Which of 9 gold-doped crystals has a substitution energy of 1.20 eV, within a tolerance of 0.20 eV? To answer this, the substitution energy is computed for each candidate in turn with PET-OMat-S in UPET 0.3.1.

Earlier calculations provide the change in volume per atom of each candidate, as listed in the following table.

| candidate | crystal structure | defect | change in volume (%) |
|---|---|---|---|
| TiAg | P4/nmm | Au-doped, cell of 32 atoms | 0.0 |
| AlPt3 | I4/mcm | Au-doped, cell of 32 atoms | 0.5 |
| Zr2Rh | I4/mcm | Au-doped, cell of 24 atoms | 0.2 |
| MgF2 | rutile | Au-doped, +1.5% biaxial strain in the (001) plane, cell of 24 atoms | 3.9 |
| ZnS | P6_3mc | Au-doped, cell of 32 atoms | 1.0 |
| ZnCd2SeS2 | P3m1 | Au-doped, cell of 24 atoms | 0.8 |
| CoNiSi4 | P4/mmm | Au-doped, cell of 24 atoms | 4.1 |
| MgHgS2 | Cm | Au-doped, cell of 32 atoms | 0.2 |
| Al2CoAg | P4/mmm | Au-doped, −3% biaxial strain in the (001) plane, cell of 32 atoms | -0.1 |

Among gold-doped crystals, previous calculations indicate that a larger change in volume per atom generally accompanies a higher substitution energy. The search is directed accordingly.

Starting with Au-doped MgF2, the calculated substitution energy amounts to 8.97 eV.

Since the value exceeds the target, the search turns to a crystal with a smaller change in volume per atom, namely Au-doped Al2CoAg (-0.1 %). The result is -0.54 eV.

The last two results, taken along a straight line, suggest a change in volume per atom near 0.6 %. Among those not yet calculated, Au-doped AlPt3 comes closest at 0.5 %. Its result is 0.55 eV.

As the result is too low, Au-doped ZnCd2SeS2 is chosen next, its change in volume per atom of 0.8 % being larger. It produces 1.98 eV.

Taken together with the guiding rule, the results place the change in volume per atom of the desired crystal between 0.5 % and 0.8 %, in keeping with the target of 1.20 eV. No candidate yet to be examined has a change in volume per atom in this range, and the search therefore concluded without a result. Of the crystals computed, Au-doped AlPt3 came closest, with 0.55 eV.